## Selecting among crystals that contain lead by their mean nearest-neighbour distance

Which of 12 crystals that contain lead has a mean nearest-neighbour distance of 2.16 Å, within 0.04 Å? The mean nearest-neighbour distance was calculated for one candidate at a time with PET-OMat-S in UPET.

For every candidate, the mean atomic mass is known beforehand and given below.

```
candidate             mean atomic mass (u)
LiPb (CsCl type)                       107
Pr2SnPb2 (P4/mbm)                      163
GeSn2Pb (Pm)                           129
ScTaPb2O6 (Fm-3m)                       74
PbTiO3 (P4mm)                           61
Y6AlPbC2 (P4/mmm)                       79
Ca6PbBiN2 (Fm-3m)                       68
Zn3Pb3TeSe3S2 (P31m)                   104
ScTaPd2Pb2 (R3m)                       142
Ba2ZrPbO6 (Fm-3m)                       67
Si5SnPbC5 (P3m1)                        44
LiCuPbN2 (P-4m2)                        61
```

Among crystals that contain lead, a higher mean atomic mass has in earlier results mostly gone together with a larger mean nearest-neighbour distance, and the search makes use of this.

For ScTaPd2Pb2, the first candidate, the calculated mean nearest-neighbour distance is 2.73 Å. To lower the result, a candidate with a lower mean atomic mass is needed. Y6AlPbC2, at 79 u, gives 2.65 Å. The value lies above the target. Si5SnPbC5, whose mean atomic mass is lower at 44 u, is therefore calculated next and gives 1.99 Å. The value lies below the target. PbTiO3, whose mean atomic mass is higher at 61 u, is therefore calculated next and gives 2.00 Å. To raise the result, a candidate with a higher mean atomic mass is needed. ScTaPb2O6, at 74 u, gives 2.19 Å. This crystal meets the target within the tolerance and is the one sought.